The question here is simple: which strain along [010] under uniaxial stress gives TiNb3O8 (Cmmm) a mean nearest-neighbour distance of 1.996 Å, to within 0.001 Å? We answer it step by step with PBE calculations in the unnamed code. Runs are possible at -4.5, -3, -1.5 and 0 %, and at no other settings in between or beyond these.

At -4.5 %, the first run comes out at 1.993 Å. At the moment the value is too low. It helps to recall that stretching a crystal usually moves its atoms apart. Following this, we choose -3 %, and the result is 1.997 Å. This is within the tolerance, so the search ends here. For the record, interpolation between the runs puts exactly 1.996 Å at about -3.38 %.